**Biaxial strain in the (110) plane required for a target volume per atom in VPbO3 (P4mm)**

At which biaxial strain in the (110) plane does the volume per atom of VPbO3 (P4mm) come to 13.64 Å³, within 0.03 Å³? Calculations with PBEsol in VASP 6.6.1 are used to answer this. Results can be obtained for -0.8, 0, +0.8 and +1.6 %, and for no setting in between or beyond.

The search begins at 0 %, which gives 13.28 Å³.
The next run uses +1.6 % and gives 13.63 Å³. It was chosen because the value so far is too low and stretching a crystal usually gives it more volume.
This run is within the tolerance. No further settings are tried.